# On the dependence of the volume per atom of Ti8CN3 (C222) on pressure

This section determines the pressure at which Ti8CN3 (C222) attains a volume per atom of 12.14 Å³, within 0.03 Å³, using GFN1-xTB calculations carried out in tblite 0.8.0. Calculations are available at 0, 4, 8 and 12 GPa and at no other settings.

Starting at 0 GPa gives a value of 12.38 Å³.

So far the result is too high. It is known that pressure lowers the volume per atom, and this points the search toward 4 GPa. The value there is 12.14 Å³.

That is close enough to the target of 12.14 Å³, so no further run is needed.